The question is at which strain along [11-20] under uniaxial stress the volume per atom of BN (P6_3/mmc) reaches 8.99 Å³, within 0.01 Å³. Calculations with rev-vdW-DF2 in VASP answer it. The set of accessible settings is limited to -1.6, -0.8, 0, +0.8 and +1.6 %.

The first setting is 0 %. It yields 8.93 Å³.
The current value is too low. It is known that stretching a crystal usually gives it more volume. The next setting is chosen on that basis. The run uses +0.8 %. It gives 8.99 Å³.
This lies within the tolerance. The search ends after two runs.